This section concerns the strain along [001] under uniaxial stress needed for the transverse strain of Ta2As3P (Cm) to reach 0.200 %, within a tolerance of 0.040 %. I ran PBEsol calculations in the unnamed plane-wave code at successive settings. Calculations can be carried out only at the following settings: -2, -1, +1 and +2 %.

I began at +1 % and obtained -0.217 %. Given that a crystal that is stretched in one direction usually shrinks across it, and that the value so far was too low, the appropriate next setting was -1 %. At this setting I found 0.216 %. The result agrees with the target within the tolerance, and the search was complete after two runs. If I interpolate between the runs, I obtain about -0.93 % as the setting giving exactly 0.200 %.